Mean nearest-neighbour distance of crystals of two elements: selection of a candidate

The mean nearest-neighbour distance of 10 crystals of two elements is calculated one candidate after another with SCAN in VASP 6.6.1, until one is within 0.050 Å of 3.226 Å.

For all candidates the mean atomic mass is known in advance. The values are:

```
candidate    structure  mean atomic mass (u)
CdS           wurtzite                    72
AlN          rock salt                    20
NaAs            P4/mmm                    49
SrSe         rock salt                    83
RuO2            rutile                    44
ZrC          rock salt                    52
AgCl         rock salt                    72
NaSb            P4/mmm                    72
MgO        zinc blende                    20
CaTe         rock salt                    84
```

The choice was guided by earlier results for crystals of two elements, in which a higher mean atomic mass mostly comes with a larger mean nearest-neighbour distance.

The first candidate is AlN, with a mean nearest-neighbour distance of 2.014 Å.

Too low a value calls for a higher mean atomic mass. The next candidate, CdS with 72 u, gives 2.538 Å.

The value is under the target. Next is CaTe, whose mean atomic mass is higher, at 84 u. The result is 3.192 Å.

Since the result agrees with 3.226 Å, this crystal is the one that was looked for.